Selection of a crystal by elastic constant C44 from crystals that contain strontium

Target: an elastic constant C44 of 25.8 GPa, within 3.0 GPa, among 11 crystals that contain strontium. Each candidate is calculated in turn with PET-MAD-S 1.6 in UPET 0.3.1.

Earlier calculations provide the mean nearest-neighbour distances below for the candidates.

```
candidate	structure	mean nearest-neighbour distance (Å)
SrAgHSe	P4/nmm	2.645
SrMg2Al	P4/mmm	3.136
BaSrF4	P4/nmm	2.579
SrMgBr4	R-3m	2.829
Sr2ZrHfO6	P4/mmm	2.232
SrPdP	P6_3/mmc	2.686
Sr2MgWO6	Fm-3m	2.103
NaSr2AsI2	P-6m2	3.186
SrMgF4	R-3m	2.183
SrMgCl4	R-3m	2.688
SrSn2Sb2	P-3m1	3.066
```

Earlier results for crystals that contain strontium show that those with a larger mean nearest-neighbour distance mostly have a lower elastic constant C44, which guides the choice.

The elastic constant C44 of Sr2MgWO6, the first candidate, comes out as 94.9 GPa.

The value is above the target. A candidate with a larger mean nearest-neighbour distance, SrSn2Sb2 at 3.066 Å, gives 14.9 GPa.

By a straight line through the two latest results, the target lies near a mean nearest-neighbour distance of 2.935 Å. SrMgBr4, at 2.829 Å, is nearest and gives 20.7 GPa.

A straight line through the last two results puts the target at a mean nearest-neighbour distance of about 2.621 Å. Of those left, SrAgHSe comes nearest (2.645 Å) and gives 26.0 GPa.

The result meets the target of 25.8 GPa within tolerance, and the search ends with this crystal after four runs.